The question is at which thickness of a film with (11-20) faces the ionisation energy of NaAlSeS (R3m) reaches 4.987 eV, within 0.020 eV. Calculations with LDA in GPAW 26.7.0 answer it. Calculations can be performed at 5.4, 9, 12.6 and 16.2 Å and at no other setting.

The search starts at 5.4 Å. The result is 4.755 eV. The first run used a setting at one end of the range. Its result was too low. Only settings on one side now remain. The next run uses 12.6 Å. It gives 5.069 eV. The target is bracketed by 5.4 Å and 12.6 Å. A run at 9 Å follows. It gives 4.997 eV. The tolerance is met. The search concludes with three runs in total.